Target: a longitudinal speed of sound of 6.212 km/s, within 0.200 km/s, among 16 crystals that contain lithium. Each candidate is calculated in turn with PBE in the unnamed plane-wave code. Each candidate's volume per atom, as obtained in earlier calculations, is given in the table.

\begin{tabular}{lr}
\hline
candidate & volume per atom (Å³) \\
\hline
Li2MnF6 (P4\_2/mnm) & 10.755 \\
Na3Li5Se4 (P-43m) & 21.566 \\
NaLiH4Cl2O2 (Cmcm) & 13.140 \\
Li2NbSbO6 (R-3) & 10.806 \\
Li2In (Cmcm) & 18.782 \\
LiZnCu2 (P4/mmm) & 12.704 \\
LiYTe2 (R3m) & 37.534 \\
Li2Ag2SO (Immm) & 17.677 \\
Li2CuWMoO8 (P1) & 11.285 \\
Li2TaPO6 (R-3) & 9.120 \\
LiBiTe2 (R-3m) & 30.002 \\
LiNi3C (Pm-3m) & 10.585 \\
Li2TaNbO6 (R-3) & 10.852 \\
Sr3LiTaO6 (R-3c) & 14.453 \\
NaLiNb2O6 (R3) & 12.382 \\
Na5Li2AgO4 (C2/m) & 14.811 \\
\hline
\end{tabular}

For crystals that contain lithium, earlier results show that a larger volume per atom mostly goes with a lower longitudinal speed of sound, and the choice of candidates follows this. The longitudinal speed of sound of Li2MnF6, the first candidate, comes out as 5.210 km/s. The value is below the target. A candidate with a smaller volume per atom, Li2TaPO6 at 9.120 Å³, gives 7.725 km/s. Too high, so we move to a larger volume per atom: LiNi3C, with 10.585 Å³, gives 6.183 km/s. With the target of 6.212 km/s met within tolerance, this crystal ends the search. In total, three runs were made.